The biaxial strain in the (11-20) plane is varied until the density of MnSe (R-3m) lies within 0.010 g/cm³ of 6.137 g/cm³. The density is obtained with PBEsol in the unnamed code. Only the settings -2, -1, 0, +1 and +2 % are available for calculation.

The first run, at 0 %, gives 5.991 g/cm³. The search has so far given a value that is too low. We used the fact that stretching a crystal usually lowers its density to choose the next setting. That setting is -1 %. The result is 6.064 g/cm³. The last two runs, joined by a straight line, point to about -2.0 %. The closest available setting, -2 %, gives 6.138 g/cm³. The target is met within the tolerance. The search ends with this run.

Every run described above appears in the table below, listed in the order it was made.

| strain (%) | density (g/cm³) |
|---|---|
| 0 | 5.991 |
| -1 | 6.064 |
| -2 | 6.138 |